# Finding the share of S replaced by Se that gives ZrHf3S8 (single layer) the wanted ionisation energy

This part looks for the share of S replaced by Se that gives ZrHf3S8 (single layer) an ionisation energy of 6.645 eV, within 0.050 eV. All runs use r2SCAN in VASP. We can only run the calculation at 0, 12.5, 62.5, 75 and 100 %.

At 0 %, the first run gives 6.746 eV.

A first run at the outermost setting gave a value that was too high. The only way to go from there is toward the other end, so we tried 12.5 % next and got 6.505 eV.

No available setting meets the target. The neighbouring settings 0 % and 12.5 % bracket 6.645 eV, yet both miss the tolerance. Of the two, 0 % comes closest at 6.746 eV, and linear interpolation puts the target at about 5 %.